At which biaxial strain in the (001) plane does the in-plane stress of Al2Cu (antifluorite) come to 3.1 GPa, within 0.4 GPa? This was determined from PET-OMat-S calculations in UPET. Only the settings -3, -1.5, +1.5 and +3 % are accessible in the present set of runs.

A first calculation at -3 % results in -4.8 GPa. At this stage the result was too low. It is known that more stretching needs more tensile stress, so +1.5 % was chosen next, giving 2.0 GPa.

That step was correct in direction but too short. At +3 %, further on, the result is 4.1 GPa. Linear interpolation between the results for the adjacent settings +1.5 % and +3 % reaches the target of 3.1 GPa at about +2.3 %, but no available setting lies there. Both results fall outside the tolerance, and the closer one, 4.1 GPa, belongs to +3 %.